Target: bulk modulus of Os (hcp) equal to 452.31 GPa within 1.00 GPa, varying pressure. Method PBEsol, code VASP 6.6.1. There are no runs outside 0, 1.5, 3 and 6 GPa, so intermediate settings cannot be checked.

The initial calculation at 0 GPa gives 444.62 GPa. Too low at the extreme setting means the remaining settings are all on one side. The next run uses 1.5 GPa and returns 451.98 GPa. That is within the tolerance of the target, so the search stops here after two runs.